Dependence of the lattice parameter a of CdZnS2 (P3m1) on share of S replaced by N

Calculations with PBE in VASP are used to find the share of S replaced by N at which the lattice parameter a of CdZnS2 (P3m1) is 3.9392 Å, within 0.0090 Å. The set of settings at which runs are possible is limited to 0, 5.56, 12.5 and 25 %.

The initial run is made at 5.56 % and yields 3.9721 Å. As the result is too high and its dependence on the setting is not yet known, a second run follows at 25 %, which yields 3.8381 Å. A linear estimate from the last two runs gives about 10.3 %. Since 12.5 % is the nearest available setting, it is used next, yielding 3.9332 Å. The result is within the tolerance, so the search is complete after three runs.